# Search for a target minimum direct gap among crystals that contain chlorine

Which of 11 crystals that contain chlorine has a minimum direct gap of 0.925 eV, within 0.200 eV? To answer this, the minimum direct gap is computed for each candidate in turn, with PBEsol+D3 in GPAW 26.7.0. The formation energy of each candidate, known from earlier calculations, is listed in the following table.

```
candidate          structure  formation energy (eV/atom)
CsZnCl3     cubic perovskite                     −1.6410
KClF2                   R-3m                     −1.8009
AlCl3                   C2/m                     −1.6906
RbClF2                  R-3m                     −1.8270
Cs2CdPbCl6             Fm-3m                     −1.6744
CsSrCl3     cubic perovskite                     −2.4803
CsCdCl3     cubic perovskite                     −1.6688
NaClF2                  R-3m                     −1.6186
LiS2ClO2                Imm2                      0.0937
CuSbCl4                 P2/m                     −0.7367
LiSe2ClO2               Imm2                      0.1780
```

Previous results for crystals that contain chlorine show formation energy and minimum direct gap varying in opposite directions in most cases, those with a higher formation energy having a smaller minimum direct gap. This was used to direct the search.

1. For the first candidate, CsZnCl3, the minimum direct gap comes out as 1.679 eV.
2. The result lies above the target, so CuSbCl4, whose formation energy is higher at −0.7367 eV/atom, is calculated next. It yields 1.020 eV.

Its value lies within the tolerance, and it is thus the crystal sought.